To find the pressure that gives SnSb (P6/mmm) a lattice parameter c of 6.088 Å within 0.010 Å, I ran a series of r2SCAN calculations with GPAW. I could run the calculations only at the following settings: 0, 1.5, 3 and 6 GPa.

My first calculation was made at 0 GPa and gave 6.145 Å. The last result was too high, and because pressure usually shortens the lattice parameters, the following run used 1.5 GPa. It returned 6.084 Å. This is within the tolerance, so the search ended there after two runs.